For BN (zinc blende) I look for the strain along [001] under uniaxial stress that brings the mean nearest-neighbour distance to 1.566 Å within 0.001 Å. The runs are PBEsol calculations done in VASP. I can only run calculations at the following settings: -1, 0, +1 and +2 %.

A first calculation at 0 % yields 1.562 Å. So far the result is too low. It is known that stretching a crystal usually moves its atoms apart. This points me to +1 %, and that run gives 1.566 Å. This is within the tolerance, so I stop here.